We searched 10 crystals that contain tin for one with a band gap of 2.591 eV, to within 0.080 eV. Candidates were calculated one after the other with r2SCAN in VASP 6.6.1. For each candidate, the mean nearest-neighbour distance is already known from earlier calculations, as listed below.

| candidate | structure | mean nearest-neighbour distance (Å) |
|---|---|---|
| MgSnO2 | Pmmn | 2.1385 |
| SnBrCl | Cmmm | 2.8835 |
| GeSnTeSe | Cm | 2.7532 |
| GeSnSeS3 | Ima2 | 2.4769 |
| Cd2GeSn2O8 | C2/m | 1.9943 |
| MnPd2Sn | Heusler | 2.7695 |
| MgSnS2 | Pmmm | 2.6801 |
| GeSn3Se4 | I4/mmm | 2.9053 |
| SnO2 | P6_422 | 1.9281 |
| Ge4SnPb | I-4m2 | 2.5735 |

Among crystals that contain tin, a larger mean nearest-neighbour distance mostly goes with a smaller band gap, according to earlier results. This guides which candidate to try next. The search begins with GeSnSeS3. Its band gap is 0.382 eV. The value lies below the target. A crystal with a smaller mean nearest-neighbour distance is therefore next: SnO2, whose mean nearest-neighbour distance is 1.9281 Å. It gives 2.589 eV. This crystal is the one we were looking for, and the search ends here.